**A screen of crystals of four elements for a desired volume per atom**

This section seeks, among 14 crystals of four elements, a crystal whose volume per atom equals 17.46 Å³ to within 0.80 Å³, with each candidate calculated in turn using PBE as implemented in GPAW 26.7.0.

The search can draw on the mean atomic mass, known for every candidate and set out in the table below.

| candidate | mean atomic mass (u) |
|---|---|
| CdHgTeS (P3m1) | 118.16 |
| SiGe2SnO8 (C2/m) | 35.00 |
| Cd5HgTe3S3 (Pm) | 103.47 |
| SrCoAgAs2 (P4/nmm) | 80.85 |
| FeCu2SnSe4 (Fmm2) | 77.19 |
| Ti8Al4CN3 (P2/m) | 34.06 |
| Cs4GaB3Se12 (P1) | 79.07 |
| ZrNiRuSi2 (I-4m2) | 61.43 |
| ZrNiPtSi2 (I-4m2) | 80.23 |
| TiNbAl2Ru4 (P4/mmm) | 74.88 |
| HfTiGe2O8 (I-4) | 41.63 |
| ScNbVMo (Pm) | 71.19 |
| Sr2TiRuS6 (I4/m) | 51.65 |
| ZrHfS2O2 (Cmmm) | 60.97 |

Earlier results for crystals of four elements show that those with a higher mean atomic mass mostly have a larger volume per atom, and this trend guides the choice of candidates.

1. The search opens with SiGe2SnO8, for which the volume per atom comes to 9.96 Å³.
2. The result lies below the target, so the next candidate should have a higher mean atomic mass. This is ZrHfS2O2, whose mean atomic mass is 60.97 u, and it yields 17.22 Å³.

This crystal thus meets the target of 17.46 Å³, which concludes the search.